### Finding the right pressure for the bulk modulus of Mg3Sb2 (P-3m1)

We looked for the pressure that brings the bulk modulus of Mg3Sb2 (P-3m1) to 50 GPa, with a tolerance of 1 GPa, using PET-OMAD-S in UPET. The runs were limited to 0, 1, 2 and 3 GPa, so no other settings were available to us.

At 0 GPa, the result is 45 GPa.

The value from the first run, at the extreme setting, was too low. With only one direction left to go, we moved on to 2 GPa. This run gave 50 GPa.

This meets the target: at 2 GPa, the value is 50 GPa, which is close enough to 50 GPa. We needed two runs in total.